Target: a minimum direct gap of 1.875 eV, within 0.200 eV. Candidates: 11 crystals of space group Fm-3m. Method: HSE06@PBE in GPAW, one crystal per run. The structures used here were first relaxed with PBE. The tabulated values were then calculated on those fixed structures. For each candidate the mean atomic mass is known in advance. The values are as follows.

| candidate | mean atomic mass (u) |
|---|---|
| Cs3Sb | 130 |
| TaSn2BiO6 | 72 |
| Ba2TaPO6 | 58 |
| K2PtH6 | 31 |
| Cs2TlBiI6 | 144 |
| Ba2ZrHfO6 | 64 |
| KYHf2O6 | 58 |
| BiF3 | 66 |
| Cs2NaYCl6 | 59 |
| Cs2InAgCl6 | 70 |
| Cs2LiLuCl6 | 66 |

Earlier results for crystals of space group Fm-3m show that those with a higher mean atomic mass mostly have a smaller minimum direct gap. We use this to guide the choice of the next candidate.

1. Run 1: Ba2ZrHfO6, giving 5.127 eV.
2. Too high. We move to a crystal with a higher mean atomic mass, namely Cs2TlBiI6 (144 u), which gives 1.778 eV.

That meets the requirement, and this crystal is the one the search was after. The search took two runs.